Finding the share of Pb replaced by Sn that gives Pb3O4 (P4_2/mbc) the lattice parameter c we want

We want the share of Pb replaced by Sn at which the lattice parameter c of Pb3O4 (P4_2/mbc) reaches 6.4538 Å, within 0.0200 Å, and we find it with PBEsol calculations in the unnamed code. The settings we can actually compute are 0, 16.7, 66.7, 75 and 100 %, and that is the full list.

Our first try is at 0 %, and it comes out at 6.6701 Å. Starting at an end of the range, we get a value that is too high. That leaves one direction to search in. 66.7 % comes next and gives 6.5155 Å. Fitting a straight line to the last two results, we land at roughly 93.3 %. The closest setting is 100 %, and there we get 6.2539 Å. We take a linear estimate through the last two runs: about 74.6 %. The nearest available setting, 75 %, gives 6.4527 Å. Close enough: the result sits within the tolerance, so the search ends here.

Let's put every run in one table, in the order we made them.

```
share replaced (%)	c (Å)
0	6.6701
66.7	6.5155
100	6.2539
75	6.4527
```